Which of 11 crystals that contain aluminium has a minimum direct gap of 4.367 eV, within 0.100 eV? We calculate the minimum direct gap one candidate at a time with BLYP in SIESTA.

From earlier calculations, the candidates have the following values of volume per atom.

| candidate | structure | volume per atom (Å³) |
|---|---|---|
| Al2BN3 | P6_3mc | 9.44 |
| ScAlN2 | R-3m | 10.36 |
| AlN | rock salt | 8.77 |
| GaAl3N4 | P-4m2 | 11.29 |
| AlB2PN2 | P3m1 | 10.12 |
| Sc4AlN5 | R-3m | 11.26 |
| AlN | wurtzite | 10.95 |
| YAl2GaN4 | Pm | 13.20 |
| ScAl3C3 | P6_3/mmc | 12.20 |
| Al4AsP3 | R3m | 22.60 |
| AlN | NiAs type | 8.97 |

For crystals that contain aluminium, earlier results suggest that the minimum direct gap is mostly smaller where the volume per atom is larger, and the search follows this trend.

1. The first result, for GaAl3N4, is 3.281 eV.
2. The result is below the target. Next is AlN (rock salt), with a smaller volume per atom of 8.77 Å³, giving 5.283 eV.
3. By a linear estimate the target lies at a volume per atom of about 9.92 Å³. AlB2PN2 (10.12 Å³) is the nearest candidate left and gives 1.462 eV.
4. A linear estimate from the last two points suggests a volume per atom near 9.09 Å³. Of those left, AlN (NiAs type), at 8.97 Å³, comes closest and yields 4.580 eV.
5. A straight line through the last two results puts the target at a volume per atom of about 9.05 Å³. The closest remaining candidate is Al2BN3 (9.44 Å³), which gives 4.423 eV.

That matches the target of 4.367 eV, so this is the crystal sought.